The aim is to find which of 11 crystals of space group I4/mmm has a density of 7.9 g/cm³, within 0.2 g/cm³. The density is calculated for one candidate at a time with PET-OMat-S in UPET 0.3.1. The mean atomic mass of each candidate is already known and is listed below.

| candidate | mean atomic mass (u) |
|---|---|
| Al2Ni5Cu | 51.4 |
| Mg2ZnAs2 | 52.8 |
| FeCo8Se6S2 | 62.7 |
| TiNi | 53.3 |
| Pb5Te4Se | 162.5 |
| VSi2 | 35.7 |
| MgCu2 | 50.5 |
| V3Cu2 | 56.0 |
| AlNi2 | 48.1 |
| Na6SeS2 | 31.2 |
| K3Mn2Cl7 | 39.6 |

Previous results for crystals of space group I4/mmm show mean atomic mass and density rising together in most cases, those with a higher mean atomic mass having a higher density. This was used to direct the search.

TiNi is calculated first and gives 6.5 g/cm³.

This result is too low, so a crystal with a higher mean atomic mass is taken next: FeCo8Se6S2, with 62.7 u. It gives 6.7 g/cm³.

The result lies below the target, so Pb5Te4Se, whose mean atomic mass is higher at 162.5 u, is calculated next. It yields 7.8 g/cm³.

As the result lies within the tolerance, the search ended with this crystal.